### Selecting from films with (010) faces by ionisation energy

This search looks for a crystal with an ionisation energy of 5.736 eV, within 0.080 eV, among 12 films with (010) faces. The ionisation energy is calculated with PBE+D3(BJ) in CP2K 2026.2, one candidate at a time. The crystal structures were relaxed beforehand with PBEsol.

Earlier calculations give the band gap for every candidate. They are listed below.

```json
[
  {"candidate": "AlGaB2N4(010)", "crystal structure": "Cm", "film": "4.2 Å", "band gap (eV)": 1.530},
  {"candidate": "Si2GeN4(010)", "crystal structure": "P2_1/m", "film": "4.4 Å", "band gap (eV)": 0.665},
  {"candidate": "Ge5Sn(010)", "crystal structure": "Imm2", "film": "12.4 Å, H-capped", "band gap (eV)": 0.264},
  {"candidate": "AgBi2S3Br(010)", "crystal structure": "P2_1/m", "film": "6.0 Å", "band gap (eV)": 0.998},
  {"candidate": "AlInB2Sb4(010)", "crystal structure": "Cm", "film": "4.0 Å", "band gap (eV)": 0.994},
  {"candidate": "SiGeO4(010)", "crystal structure": "P2_1/c", "film": "8.6 Å", "band gap (eV)": 2.914},
  {"candidate": "CuAsS(010)", "crystal structure": "Pnma", "film": "5.6 Å", "band gap (eV)": 0.897},
  {"candidate": "SiGe3Sn2(010)", "crystal structure": "Cm", "film": "4.2 Å, H-capped", "band gap (eV)": 1.858},
  {"candidate": "Al2GaInN4(010)", "crystal structure": "Cm", "film": "6.4 Å", "band gap (eV)": 1.671},
  {"candidate": "MgZn2CdO4(010)", "crystal structure": "Cm", "film": "5.0 Å", "band gap (eV)": 1.575},
  {"candidate": "AlBPN(010)", "crystal structure": "Cm", "film": "7.7 Å", "band gap (eV)": 0.437},
  {"candidate": "GaAuO3(010)", "crystal structure": "Cc", "film": "6.3 Å", "band gap (eV)": 1.522}
]
```

For films with (010) faces, earlier results show a trend. Where the band gap is larger, the ionisation energy is mostly higher. The choice of candidates follows this trend.

The search starts with Ge5Sn(010). The result is 4.176 eV.

Since the value is too low, the next crystal needs a larger band gap. GaAuO3(010) has a band gap of 1.522 eV. Its calculated value is 6.553 eV.

The last two results define a straight line in band gap. This line meets the target near 1.090 eV. AgBi2S3Br(010) is nearest to that, at 0.998 eV, and gives 5.675 eV.

The sought crystal has been found. No further candidates are checked.